The aim is to find the strain along [0001] under uniaxial stress at which SiO2 (P3_221) has a volume per atom of 13.17 Å³, within 0.01 Å³. Each run is a PBEsol calculation in VASP. Calculations are limited to 0, +0.75, +1.5 and +2.25 %.

Run 1, at 0 %: 12.90 Å³. The search moves to +0.75 %, because the value is too low and stretching a crystal usually gives it more volume. At +0.75 % the result is 12.98 Å³.

From the last two runs, a linear estimate gives roughly +2.53 %. The closest setting that can be used is +2.25 %. It yields 13.17 Å³. That meets the target of 13.17 Å³. Search complete.